Pressure as a control on the volume per atom of ScGaIn2N4 (Cm)

At which pressure would the volume per atom of ScGaIn2N4 (Cm) come to 13.67 Å³, within 0.03 Å³? We answered this with PBEsol runs in VASP. The available runs covered 0, 2.5, 5 and 7.5 GPa and no other settings.

We started at 0 GPa, which gave 14.09 Å³.

The result so far was too high. It is known that pressure lowers the volume per atom, so 5 GPa was chosen next and gave 13.65 Å³.

The value was within the tolerance, which ended the search.